At which biaxial strain in the (001) plane does Ba2MnFeO6 (P4/mmm) attain a density of 6.64 g/cm³, within 0.01 g/cm³? The question was addressed by a series of PBEsol calculations in the unnamed plane-wave code. No settings other than 0, +1, +2 and +3 % are accessible in the calculations.

An initial calculation at 0 % resulted in 6.81 g/cm³.

Because stretching a crystal usually lowers its density, a result that is too high indicates on which side the next setting lies. +1 % was therefore run, giving 6.73 g/cm³.

A straight line through the last two runs reaches the target at about +2.1 %. The nearest available setting, +2 %, gave 6.64 g/cm³.

With this result inside the tolerance, the search was concluded after three runs.